# Selection of a crystal from crystals of four elements for a set minimum direct gap

To identify which of 12 crystals of four elements had a minimum direct gap of 1.616 eV within 0.100 eV, the candidates were calculated individually with r2SCAN+D3(BJ)-ATM in the unnamed plane-wave code.

Values of the mean atomic mass, already known for every candidate, are given in the table below.

```
candidate   structure  mean atomic mass (u)
Sc2AlIn2N5        R3m                  41.7
Ba2TaAlO6      P4/mmm                  57.9
Na2LiRh3O6       C2/m                  38.1
Ga2Tl2Se3S       P3m1                 102.1
LiBiTeO6         Imma                  48.8
AlInCdO4          R3m                  45.5
ZnSnAsP           R3m                  72.5
Ba2ZrTiO6      P4/mmm                  51.0
Ga2In2Se3S       P3m1                  79.8
MgZnH4O4         C2/m                  15.8
ZrHfSn2S8          Pm                  63.6
Sr2NbGaO6       Fm-3m                  43.4
```

Earlier results for crystals of four elements showed that those with a higher mean atomic mass mostly had a smaller minimum direct gap, and this guided the choice of candidates.

For Ga2In2Se3S, the first candidate, the calculated minimum direct gap was 1.129 eV. As the value fell short of the target, the next candidate was ZnSnAsP, whose mean atomic mass was lower at 72.5 u. The result was 0.280 eV. The result for ZnSnAsP moved away from the target, contrary to the rule of thumb, which showed that the mean atomic mass was not the only factor. To raise the result, a candidate with a lower mean atomic mass was selected, namely LiBiTeO6 (48.8 u). It gave 0.899 eV. By a linear estimate from the two latest results, the target corresponds to a mean atomic mass of about 21.3 u. The closest remaining candidate, MgZnH4O4 at 15.8 u, yielded 4.049 eV. A linear estimate based on the last two results gave a mean atomic mass of about 41.3 u. The candidate Sc2AlIn2N5, with 41.7 u, was closest and resulted in 2.747 eV. Being too high, the result led to the choice of AlInCdO4, a crystal with a higher mean atomic mass of 45.5 u, which yielded 1.672 eV. The crystal was therefore the one sought, and the search concluded.